The search described here concerns the biaxial strain in the (0001) plane at which the mean nearest-neighbour distance of Hg2SeS (P3m1) attains 2.5541 Å, allowing a deviation of 0.0010 Å. It relies on calculations with Stillinger-Weber, run in LAMMPS 22 Jul 2025. The set of permitted settings comprises -3.6, -2.4, -1.2 and 0 % and nothing beyond these.

The first run, at 0 %, gives 2.5608 Å. It is known that stretching a crystal usually moves its atoms apart. As the value at this stage is too high, the search proceeds to -2.4 %, which gives 2.5447 Å. Drawing a straight line through the two most recent runs gives an estimate of about -1.0 %. Of the available settings, -1.2 % lies nearest, and the run there gives 2.5537 Å. This value lies within the tolerance, and the search concludes.